### The band gap across crystals that contain nitrogen: locating a target value

Objective: one of 13 crystals that contain nitrogen with a band gap of 1.83 eV, to within 0.07 eV. Method: SCAN in VASP, one candidate per run. All structures had been relaxed with PBEsol prior to these calculations. The mean atomic mass of each candidate is known beforehand and listed below.

```
candidate         mean atomic mass (u)
Sc3GaN4 (R-3m)                   32.58
Ta3Al3N8 (Pm)                    52.56
In3As2N (P3m1)                   84.72
Hf2Si3PbN8 (C2)                  54.32
Ga3In2N5 (R3m)                   50.88
CrWN2 (P3m1)                     65.96
Al6PN5 (Cm)                      21.91
Mg2SiSnN4 (Aem2)                 31.43
GaBAsN (R3m)                     42.37
YScGaN3 (Imm2)                   40.93
Ta4WMoC2N4 (Cm)                  90.30
Tl2S3N2O3 (Pm)                   58.10
Ga4As2PN (Amm2)                  59.21
```

Candidates are ordered using a trend found earlier for crystals that contain nitrogen, in which a higher mean atomic mass mostly goes with a smaller band gap.

Initial candidate: Tl2S3N2O3, with 0.64 eV. The result is too low. Next is a crystal with a lower mean atomic mass: Mg2SiSnN4, with 31.43 u. It gives 1.84 eV. This is the crystal that was sought, and the search ends.